# Finding a suitable electron affinity among films that contain sulfur

We ask which of 8 films that contain sulfur has an electron affinity of 4.1 eV, within 0.1 eV. The electron affinity is calculated with HSEsol in VASP, one candidate at a time. The geometries were taken from an earlier relaxation with r2SCAN. Each candidate's band gap is known from earlier calculations. These values are shown below.

\begin{tabular}{lrrr}
\hline
candidate & crystal structure & film & band gap (eV) \\
\hline
InCuSeS(010) & Cc & 11.9 Å & 1.5 \\
MgCdS2(11-20) & R3m & 6.1 Å & 3.4 \\
Zn5TeSeS3(010) & Imm2 & 5.9 Å & 2.3 \\
Cu2GeS3(010) & Cc & 5.6 Å & 0.7 \\
Cd2HgTeS2(11-20) & P3m1 & 6.4 Å & 2.1 \\
YbS(001) & rock salt & 8.5 Å & 3.0 \\
Cd5TeSe2S2(100) & I-4m2 & 8.6 Å & 1.9 \\
GaCuS2(110) & I-42d & 7.5 Å & 2.6 \\
\hline
\end{tabular}

The choice of candidates is guided by earlier results for films that contain sulfur, in which a larger band gap usually came with a smaller electron affinity.

We begin with YbS(001), for which the calculation gives 2.6 eV.

As the value is too low, the next candidate should have a smaller band gap. For InCuSeS(010), with 1.5 eV, the calculation gives 4.3 eV.

From a linear estimate based on the last two results, the target should lie at a band gap near 1.7 eV. The nearest remaining candidate, Cd5TeSe2S2(100) at 1.9 eV, gives 4.1 eV.

This crystal is therefore the one being looked for, and the search stops.